The question is at which biaxial strain in the (0001) plane the volume per atom of NaSbO3 (R-3) reaches 12.823 Å³, within 0.020 Å³. We answer it with r2SCAN calculations in VASP. Runs exist for -1, -0.5, 0, +0.5 and +1 %. Those are the only settings we can pick from.

Our first setting is 0 %, and it gives 12.909 Å³. The value so far is too high. We know that stretching a crystal usually gives it more volume, so the next setting should lie on the side that corrects this. That points to -1 %, which gives 12.722 Å³.

If we draw a straight line through the last two runs, it reaches the target at about -0.46 %. The nearest setting we can use is -0.5 %, and that gives 12.819 Å³. This is close enough to the target of 12.823 Å³, and we can stop.

For reference, here is every run in the order it was made.

```
strain (%)	volume per atom (Å³)
0	12.909
-1	12.722
-0.5	12.819
```